Screening crystals of space group Imm2 by Debye temperature

Here I try to find, out of 11 crystals of space group Imm2, one whose Debye temperature is 276 K within 10 K. Each candidate is calculated separately with MACE-MPA-0 in MACE 0.3.16.

The mean nearest-neighbour distance of each candidate is known from earlier calculations and is listed below.

| candidate | mean nearest-neighbour distance (Å) |
|---|---|
| Zr2HfTiNbN5 | 2.204 |
| VWN2 | 2.119 |
| Al3Ga2AsP4 | 2.390 |
| Cd3TeSeS | 2.680 |
| TaNbSb2 | 2.805 |
| Si3GeC2 | 2.001 |
| AlIn2As2P | 2.494 |
| NaLaRu2O6 | 2.076 |
| Mg2SiH2O5 | 1.474 |
| HfTiPb2O6 | 2.050 |
| ZrHfVN3 | 2.012 |

My choice was guided by earlier results for crystals of space group Imm2. In these, a larger mean nearest-neighbour distance mostly comes with a lower Debye temperature. Starting with Cd3TeSeS, I obtain a Debye temperature of 174 K. The result is too low. I move to a smaller mean nearest-neighbour distance and try Al3Ga2AsP4 (2.390 Å), which gives 432 K. Drawing a straight line through the last two results, I expect the target at a mean nearest-neighbour distance of about 2.565 Å. AlIn2As2P, with 2.494 Å, is nearest and gives 277 K. This crystal meets the target of 276 K, which ends the search.